We want the pressure that brings the volume per atom of ScAlGaInAs4 (Pm) to 24.71 Å³, give or take 0.07 Å³. Calculations with PET-OMAD-S, run in UPET, are used to find it. Runs can only be done at 0, 0.5, 1 and 2 GPa. Nothing in between is available.

We begin at 0 GPa, which gives 25.34 Å³. Current result too high. Physically, pressure lowers the volume per atom. That points towards 1 GPa, which returns 24.94 Å³. On a straight line through the last two results, the target would lie at about 1.58 GPa. The nearest setting to hand is 2 GPa. It gives 24.57 Å³. Neither 1 GPa nor 2 GPa is close enough, although 24.71 Å³ lies between their results and no setting exists in between. The nearer of the two is 2 GPa, at 24.57 Å³. A linear estimate gives roughly 1.62 GPa for the target.

Table of runs below, listed in the order they were carried out.

| pressure (GPa) | volume per atom (Å³) |
|---|---|
| 0 | 25.34 |
| 1 | 24.94 |
| 2 | 24.57 |